The task is to find the strain along [11-20] under uniaxial stress at which Ga2InN3 (P6_3mc) has a volume per atom of 12.91 Å³. A deviation of 0.01 Å³ is allowed. Each run is a calculation with r2SCAN, done in VASP 6.6.1. A calculation is possible at 0, +1, +2 and +3 %, but at no other setting.

At +3 %, the first calculation gives 12.97 Å³. The value so far is too high. We know that stretching a crystal usually gives it more volume. So the next setting is +1 %, on the side this points to. It gives 12.86 Å³. The last two runs define a straight line. On it, the target lies at roughly +1.9 %. The closest setting we can use is +2 %, which gives 12.91 Å³. This value is close enough to the target of 12.91 Å³. The search stops here.